At which pressure does the lattice parameter b of Al2SiO5 (P-1) reach 7.0864 Å, within 0.0030 Å? Calculations with PET-OMAD-S in UPET 0.3.1 answer this. Only the values 0, 1.5, 3 and 4.5 GPa can be sampled in the calculations.

We start at 0 GPa. The result is 7.1469 Å. The value so far is too high. We know that pressure usually shortens the lattice parameters. The next run therefore used 1.5 GPa. It gave 7.1266 Å.

A linear estimate from the last two runs puts the target near 4.5 GPa. The closest setting is 4.5 GPa. It gives 7.0876 Å. This is within the tolerance of the target. The search ends here.